The task is to find the share of Ru replaced by Co at which the mean nearest-neighbour distance of AlRu (CsCl type) reaches 2.49 Å, to within 0.01 Å. Calculations with PET-MAD-S 1.6 in UPET are used to answer it. The settings that can be calculated are 0, 25, 50, 75 and 100 %. Values in between cannot be run.

The initial run was made at 100 % and gave 2.44 Å. Starting from an extreme setting produced a value that is too low, so every remaining candidate lies on the opposite side. Running 50 % next yields 2.53 Å. A straight line through the last two runs suggests 72 %. The nearest setting that can be used is 75 %, giving 2.49 Å. The value falls within tolerance, which concludes the search after three runs.